# Dependence of the band gap of BaTe (rock salt) on isotropic strain

Calculations with PBEsol, performed in the unnamed plane-wave code, are used to determine the isotropic strain at which BaTe (rock salt) attains a band gap of 1.29 eV, within 0.02 eV. The admissible settings for a run are limited to -2.5, -2, -1.5, -1, -0.5, 0, +0.5, +1.5, +2, +2.5 and +3 %.

A first calculation at -0.5 % gives a value of 1.43 eV.

The value lies above the target. To establish the direction, a second run is made at -1.5 %, with the result 1.36 eV.

Drawing a straight line through the two latest results gives about -2.50 % for the target. The run is made at -2.5 %, the nearest available setting, and yields 1.28 eV.

This result lies within the tolerance, and the search ended.